### Finding among crystals that contain tantalum a crystal with a given formation energy

To find which of 11 crystals that contain tantalum reaches a formation energy of -2.83 eV/atom within 0.10 eV/atom, the candidates are calculated in turn with r2SCAN in VASP 6.6.1. The mean atomic mass of each candidate is already known and is listed below.

| candidate | structure | mean atomic mass (u) |
|---|---|---|
| HfTaWC | P-6m2 | 138.82 |
| Ta4CoP | P4/mcc | 135.62 |
| Ta3NbC2 | P3m1 | 109.96 |
| HfTa2SiC4 | P3m1 | 77.06 |
| ScTaPb2O6 | Pmm2 | 73.63 |
| Ta4AlTe4Se4 | F-43m | 121.31 |
| Ta2W4C5N | Cm | 97.61 |
| ZrTi2TaSi4Ge4 | C222 | 64.23 |
| TaNbN2 | P-6 | 75.47 |
| Ta2Rh | I4/mcm | 154.94 |
| SrCaTa2O6 | Imm2 | 58.56 |

For crystals that contain tantalum, earlier results indicate that the formation energy is mostly higher where the mean atomic mass is higher. The search uses this to decide which candidate to try.

The search begins with HfTa2SiC4, which gives -0.18 eV/atom. The result is above the target. The search therefore moves to a crystal with a lower mean atomic mass, SrCaTa2O6 (58.56 u), which gives -3.11 eV/atom. From the last two points, a straight line predicts a mean atomic mass of roughly 60.33 u. The nearest remaining crystal is ZrTi2TaSi4Ge4, with 64.23 u. It yields -0.41 eV/atom. The search over three runs did not find the crystal it was looking for. Based on the guiding rule and the values obtained, its mean atomic mass should lie between 58.56 u and 64.23 u. No untried candidate falls in this window. The value closest to the aim was -3.11 eV/atom, for SrCaTa2O6.